We want to find the share of Sb replaced by P that brings the shear modulus of ScSb (rock salt) to 39 GPa, give or take 1 GPa, using PET-OMAD-S in UPET 0.3.1. Runs can be done at 0, 25, 50, 75 and 100 %, but not at any setting in between or beyond.

The first run, at 100 %, gives 59 GPa.

Starting at one end of the range gave a value above what we want. From here the search can only go one way, so we try 50 %. The result is 46 GPa.

A linear estimate from the last two runs points to about 23 %. We use 25 %, the nearest setting we can run, and obtain 39 GPa.

This result is close enough, so no further runs are needed.